Screening crystals that contain molybdenum for formation energy

The task is to find a crystal with a formation energy of -0.576 eV/atom, within 0.070 eV/atom, among 11 crystals that contain molybdenum. The formation energy of each candidate is computed separately with PBEsol in Quantum ESPRESSO 7.5.

Earlier calculations give the following values of volume per atom for the candidates.

| candidate | structure | volume per atom (Å³) |
|---|---|---|
| TaWMo2N4 | Pmm2 | 10.1 |
| Nb2WMo2 | R-3m | 16.2 |
| Na2HfMoO6 | R3 | 12.0 |
| TiMo2N3 | P-6m2 | 9.7 |
| Ti3Cu7Mo3 | R3m | 13.1 |
| Nb2Mo3 | I4/mmm | 16.1 |
| TiMoC | P3m1 | 12.3 |
| TiCo2Mo | Cmmm | 12.5 |
| NbMoN2 | R-3m | 10.2 |
| TiMoC2 | R-3m | 9.9 |
| MoO2 | fluorite | 9.8 |

For crystals that contain molybdenum, earlier results indicate that the formation energy is mostly higher where the volume per atom is larger. The choice of candidates follows this trend. For MoO2, the first candidate, the calculation gives -1.752 eV/atom. The result falls short of the target. We therefore choose Ti3Cu7Mo3, whose volume per atom is larger (13.1 Å³), and obtain 0.041 eV/atom. From the last two results, a linear estimate gives a volume per atom of roughly 12.0 Å³. Among the candidates left, Na2HfMoO6 is nearest with 12.0 Å³. The result is -2.494 eV/atom. A straight line through the last two results puts the target at a volume per atom of about 12.8 Å³. Of the remaining candidates, TiCo2Mo comes nearest (12.5 Å³). It gives -0.117 eV/atom. Linear estimate from the last two points: a volume per atom of about 12.4 Å³. The closest remaining candidate is TiMoC, at 12.3 Å³, which gives -0.525 eV/atom. The condition is satisfied, and the search is complete after five runs.